# Selecting from crystals of four elements by effective electron mass

Among 10 crystals of four elements, I searched for one whose effective electron mass is 0.42 mₑ to within 0.05 mₑ. Each candidate was calculated separately with LAK in VASP. Before these calculations, I relaxed all structures with PBE.

For each candidate, the minimum direct gap from earlier calculations is as follows.

```
candidate           minimum direct gap (eV)
LiYTeSe (P3m1)                         2.40
YScInN3 (P-3m1)                        1.57
Sr2ZnMoO6 (Fm-3m)                      2.75
HfAl2SnO6 (P4/mmm)                     2.76
Al3Ga3AsP5 (Pmm2)                      2.21
LiYTeO (P3m1)                          1.02
Sr2HfPbO6 (C2/m)                       2.60
Ba3Ti2SnO9 (Amm2)                      2.99
La3Ge2N3O4 (I-4m2)                     1.59
BaZr2PbO6 (P4/mmm)                     3.96
```

To choose among the candidates, I rely on earlier results for crystals of four elements, which show that those with a larger minimum direct gap mostly have a larger effective electron mass.

My first calculation was for HfAl2SnO6. It gave 0.57 mₑ. Since the value exceeds the target, I took Sr2HfPbO6, whose minimum direct gap is smaller at 2.60 eV. The result was 0.41 mₑ. This crystal is the one I was looking for.